## Looking through films that contain boron for a set net spin moment per atom

The task is to find, among 16 films that contain boron, one with a net spin moment per atom of 1.30 μB, give or take 0.04 μB. Each candidate is calculated in turn with PBEsol in Quantum ESPRESSO 7.5.

Previous work has computed the mean nearest-neighbour distance for each candidate. The table collects these values.

| candidate | crystal structure | film | mean nearest-neighbour distance (Å) |
|---|---|---|---|
| MnB(001) | Pnma | 8.1 Å | 1.926 |
| FeB(001) | Cmcm | 5.9 Å | 1.918 |
| FeNiB2(110) | Amm2 | 6.2 Å | 1.908 |
| FeCo2NiB2(110) | Fmm2 | 5.4 Å | 2.023 |
| Mg2MnB6(001) | C2/m | 12.3 Å | 1.900 |
| FeNiB(010) | Ima2 | 5.0 Å | 2.001 |
| MnCoMoB4(001) | – | 12 Å, Mn at the surface | 1.936 |
| Fe2B(101) | I4/mcm | 8.0 Å | 2.063 |
| Mn2AlB2(100) | Cmmm | 7.2 Å | 1.997 |
| Co2B(101) | I4/mcm | 6.4 Å | 2.035 |
| Fe3NiB2(110) | Fmm2 | 3.6 Å | 1.972 |
| FeCoB(110) | Fmmm | 5.3 Å | 2.031 |
| MnCoB2(100) | Pmn2_1 | 7.5 Å | 1.929 |
| FeCoMoB4(001) | – | 12 Å, Fe at the surface | 1.932 |
| Fe2MoB4(001) | Immm | 12.5 Å | 1.933 |
| FeCoB2(010) | Pmc2_1 | 11.7 Å | 1.925 |

The choice of candidates draws on a trend seen in films that contain boron. There, a larger mean nearest-neighbour distance mostly goes with a larger net spin moment per atom. The first calculation is for Mg2MnB6(001). It yields 0.26 μB. This is below the target. A candidate with a larger mean nearest-neighbour distance should help, and FeCoB(110) has one, at 2.031 Å. Its result is 1.11 μB. Drawing a straight line through the last two results suggests a mean nearest-neighbour distance of about 2.060 Å. Next is Fe2B(101), which comes nearest with 2.063 Å. It returns 1.32 μB. The result falls within the tolerance. This is the crystal the search set out to find.